Search over the thickness of a film with (010) faces for a specified mean nearest-neighbour distance in GaIn3N4 (Cm)

Target: a mean nearest-neighbour distance of 2.011 Å for GaIn3N4 (Cm), within 0.003 Å. The setting varied is thickness of a film with (010) faces, and each run is carried out with PBEsol in Quantum ESPRESSO. Runs are possible at 3.4, 5.2, 6.9 and 8.6 Å and at no other setting.

Starting at 3.4 Å gives a value of 1.944 Å. With the first run at the limit of the range giving too low a value, the remaining settings all lie on one side of it. Of these, 5.2 Å is taken next. The result is 1.998 Å. The change was in the right direction but too small, so we go further, to 6.9 Å, which yields 1.999 Å. The last step went the right way but not far enough, so the next run is at 8.6 Å. It gives 2.013 Å. That is within the tolerance of the target value, and no further runs are needed.